Question: which of these 13 crystals of space group Cm reaches an effective electron mass of 0.28 mₑ, within 0.06 mₑ? I answer it by calculating candidates one by one with PBEsol in VASP.

Here is the band gap of each candidate as known from earlier calculations.

| candidate | band gap (eV) |
|---|---|
| Zn3Cd3Te5Se | 0.31 |
| MgTi2ZnO6 | 3.11 |
| Mg5HgTe2Se3S | 1.33 |
| Cs4P3Cl3 | 0.58 |
| Zn2Cd2Te3S | 0.48 |
| CsK3S6 | 1.32 |
| CsK3Se6 | 0.71 |
| YAl3P2N2 | 0.70 |
| ScInO3 | 2.64 |
| Ba3HfTi2O9 | 2.15 |
| Ga3AlN4 | 2.39 |
| Si4SnC5 | 0.93 |
| Sb2As2Te3S3 | 0.43 |

I choose using a trend from earlier results for crystals of space group Cm: where the band gap is larger, the effective electron mass is mostly larger as well.

For CsK3S6, my first candidate, I obtain 0.62 mₑ.

The value is too high, so the next candidate is Si4SnC5, with a smaller band gap of 0.93 eV. It yields 0.29 mₑ.

That matches the target of 0.28 mₑ within the tolerance, so I stop here.